# Elemental crystals: looking for a given shear modulus

Using WC in SIESTA 5.4.2, we calculate the shear modulus of candidates from a set of 11 elemental crystals, one at a time, until one lies within 2.00 GPa of 22.03 GPa. For each candidate, the volume per atom is known from previous calculations:

| candidate | structure | volume per atom (Å³) |
|---|---|---|
| Ge | Pm-3m | 19.59 |
| Sn | Pm-3m | 28.40 |
| As | Pm-3m | 20.34 |
| Sn | I4/mmm | 27.24 |
| Ag | P6_3/mmc | 16.86 |
| Pb | fcc | 30.83 |
| Ta | bcc | 17.70 |
| Na | bcc | 36.43 |
| Sr | bcc | 49.08 |
| Se | P3_221 | 24.40 |
| In | I4/mmm | 26.23 |

Within elemental crystals, earlier results link the two properties. Crystals with a larger volume per atom mostly have a lower shear modulus, and we pick the next candidate with this in mind. The search begins with As. Its shear modulus is 41.41 GPa. Too high. We pick Pb, whose volume per atom is larger at 30.83 Å³, and obtain 8.97 GPa. Drawing a straight line through the last two points, we expect the target near a volume per atom of 26.61 Å³. We pick In (26.23 Å³), the nearest remaining, and get 3.19 GPa. The result for In breaks the rule of thumb, a reminder that the volume per atom is not the only factor. The search continues. Since the result is too low, the next candidate should have a smaller volume per atom. We take Se (24.40 Å³) and get 23.31 GPa. This is the crystal we were looking for, so the search stops here.